**The biaxial strain in the (010) plane that gives AlGa6InN8 (Pm) a chosen minimum direct gap**

The aim is to find the biaxial strain in the (010) plane at which the minimum direct gap of AlGa6InN8 (Pm) reaches 1.38 eV, within 0.02 eV. Calculations with PBEsol in the unnamed code answer this. Runs were possible only at the settings -1, -0.5, 0, +0.5 and +1 %.

We begin at +1 %. The result is 1.30 eV. Since the first setting lies at one end of the range, a result that is too low leaves only one side open. The search moves to 0 %. This run gives 1.46 eV.

The last two runs suggest, on a straight line, a setting of about +0.50 %. The closest available choice is +0.5 %, which gives 1.38 eV. The result falls within the tolerance. In total, the search took three runs.